Target volume per atom 10.190 Å³, tolerance 0.400 Å³, among 15 crystals that contain iron. Calculations one candidate at a time, PBEsol in SIESTA. Each candidate's mean atomic mass is already available:

| candidate | structure | mean atomic mass (u) |
|---|---|---|
| Ti4FeS8 | C2/m | 38.75 |
| K2LiFeH6 | P4/mmm | 14.70 |
| FeCuP2O7 | C2 | 26.67 |
| Fe2NiCu | Cm | 58.48 |
| FeCu5Sn6 | R-3 | 90.49 |
| Fe3Co | P4/mmm | 56.62 |
| FeNi3 | Fm-3m | 57.98 |
| MnFe3 | P4/mmm | 55.62 |
| FeNiB2 | Pmc2_1 | 34.04 |
| MnFe | CsCl type | 55.39 |
| Mg2FeH6 | Fm-3m | 12.28 |
| SrFePbBi | I4/mmm | 139.91 |
| Fe3Co2O5 | R-3m | 36.54 |
| LaAl2FeO6 | Fm-3m | 34.47 |
| FeSe | NiAs type | 67.41 |

Guide for the search: in crystals that contain iron, earlier results pair a higher mean atomic mass mostly with a larger volume per atom.

For FeNiB2, calculated first, the result is 7.724 Å³.

Since the value is below the target, MnFe follows, with its higher mean atomic mass of 55.39 u. It gives 10.707 Å³.

The result is too high. The next candidate is Ti4FeS8, with a lower mean atomic mass of 38.75 u. It gives 16.045 Å³.

Ti4FeS8 does not follow the rule of thumb: its result is further from the target. Other factors besides the mean atomic mass play a part. Since the value is above the target, LaAl2FeO6 follows, with its lower mean atomic mass of 34.47 u. It gives 10.192 Å³.

This crystal meets the target within tolerance, found after four runs. End of search.